For AlAs (wurtzite), the thickness of a film with (10-10) faces is varied until the mean nearest-neighbour distance is 2.4055 Å within 0.0010 Å. All runs use PBEsol in the unnamed plane-wave code. Calculations can be run at 6.9, 10.4, 13.9 and 17.4 Å only.

A first run at 10.4 Å yields 2.4201 Å. This is too high, and one run does not show which way to go. A second run at 17.4 Å gives 2.4337 Å. Moving the other way, to 6.9 Å, gives 2.4058 Å. That is close enough to the target, so the search stops here.

For reference, the complete sequence of runs is tabulated below.

```
thickness (Å)  mean nearest-neighbour distance (Å)
10.4                                        2.4201
17.4                                        2.4337
6.9                                         2.4058
```